**Selecting the pressure for a given lattice parameter b in Al7Pt4Ir (P2/m)**

The aim is to determine the pressure at which the lattice parameter b of Al7Pt4Ir (P2/m) reaches 4.15 Å to within 0.01 Å. The question is addressed through calculations with PBE in VASP 6.6.1. Runs were possible at 0, 4, 8 and 16 GPa only, and the discussion below is confined to these settings.

Beginning at 0 GPa, the first run returns 4.33 Å. At 4 GPa, the calculation gives 4.28 Å. This setting was selected because the preceding value was too high and because pressure usually shortens the lattice parameters. Linear estimation from the two latest runs suggests a setting of about 14.4 GPa. The nearest available choice, 16 GPa, is calculated next and yields 4.15 Å. With this result, the target of 4.15 Å is met within the tolerance, and the search concludes after three runs.